At which pressure does NaNbSb2O6 (P4mm) reach a volume per atom of 14.08 Å³, within 0.03 Å³? We settle this with PBE+D3(BJ) calculations done in VASP 6.6.1. The setup allows runs at 0, 1, 2 and 4 GPa only, and nothing in between.

At 0 GPa, the starting point, the result is 14.41 Å³. Our current value was too high. Physics helps here: pressure lowers the volume per atom. That fixes the side of the next setting, 2 GPa, and the run there gave 14.08 Å³. That result falls inside the tolerance, and the search ends after two runs.